This search uses PBEsol in VASP to find out at which share of Zr replaced by V the volume per atom of ZrB2 (P6/mmm) comes to 7.701 Å³, within 0.100 Å³. For this, the options are 0, 33.3, 66.7 and 100 %, with nothing outside that list.

Run one is at 66.7 % and comes out at 8.563 Å³.

This is too high, and the right direction is not yet known. At 100 %, the second run gives 7.675 Å³. That is within tolerance of the target, so the search stops here after two runs.